We look for the share of S replaced by O that brings the longitudinal speed of sound of SnS2 (Fd-3m) to 4.968 km/s, to within 0.070 km/s, calculating with PBEsol in VASP. Calculations were possible only at 0, 12.5, 50, 75 and 100 %.

The search begins at 12.5 %, with a result of 4.390 km/s. The result falls short of the target, and one run gives no direction, so the next run is at 0 %. It gives 4.202 km/s.

Drawing a straight line through the last two results, we expect the target at about 51 %. The nearest setting we can use is 50 %. It gives 4.753 km/s. The straight line through the last two points meets the target at roughly 70 %. At 75 %, the closest available setting, the result is 5.105 km/s. The search ends without a match. The target of 4.968 km/s falls between the results for the neighbouring settings 50 % and 75 %, but both miss it by more than the tolerance. Of the two, 75 % comes closest with 5.105 km/s, and a straight line between them meets the target at about 65 %.